Here the pressure serves as the setting to be tuned. The goal is a density of 5.95 g/cm³ for ScGaN2 (R-3m), within 0.02 g/cm³, as calculated with PBEsol in VASP 6.6.1. Each calculation must use one of the settings 0, 4, 8 and 16 GPa. Settings outside this list are not available.

A first calculation is made at 4 GPa. It yields 5.85 g/cm³. The value obtained so far was too low. It is known that pressure raises the density. The next run therefore used 16 GPa, on the side this points to. It gave 6.13 g/cm³.

A straight line through the last two runs reaches the target at about 8.3 GPa. The nearest available setting is 8 GPa, which gives 5.95 g/cm³. This value is within the tolerance. The search ends after three runs.